Maximum atomic spin moment as the selection criterion among films with (111) faces

The target was a maximum atomic spin moment of 0.721 μB, within 0.100 μB, among 11 films with (111) faces. Calculations used PBE in CP2K, one candidate at a time. The geometries came from an earlier relaxation with PBEsol. Each candidate's density of states near the Fermi level, as obtained in earlier calculations, is given in the following table.

\begin{tabular}{lrrr}
\hline
candidate & crystal structure & film & DOS within 0.2 eV of the Fermi level (states/eV per atom) \\
\hline
Fe3Ni2Pt3(111) & – & 8 Å, Pt at the surface & 0.8 \\
Fe3Ni2Mo3(111) & – & 8 Å, Mo at the surface & 1.2 \\
GaNi3(111) & Cu3Au type & 8.1 Å & 0.9 \\
Ni3Pt(111) & Cu3Au type & 4.2 Å & 1.6 \\
FeCo3(111) & Cu3Au type & 4.0 Å & 1.3 \\
Ni(111) & fcc & 8.0 Å & 1.6 \\
La2MnGa3Ge3(111) & – & 10 Å, Ge at the surface & 0.3 \\
Fe6AuPt(111) & – & 8 Å, Au at the surface & 1.1 \\
Fe3Pt(111) & Cu3Au type & 4.2 Å & 1.1 \\
La2MnGa3Cd3(111) & – & 10 Å, Cd at the surface & 0.9 \\
La2MnAl3Ga3(111) & – & 10 Å, Al at the surface & 0.6 \\
\hline
\end{tabular}

For films with (111) faces, earlier results indicated that the maximum atomic spin moment was mostly smaller when the density of states near the Fermi level was higher. Candidates were picked on that basis.

For La2MnGa3Ge3(111), the first candidate, the result was 3.357 μB. Since the value exceeded the target, Fe3Ni2Mo3(111) was chosen for its higher density of states near the Fermi level of 1.2 states/eV per atom. Its result was 1.776 μB. Above target, so the search moved to a higher density of states near the Fermi level: Ni3Pt(111) (1.6 states/eV per atom) gave 0.782 μB. The search ended with Ni3Pt(111), which gave 0.782 μB and met the target.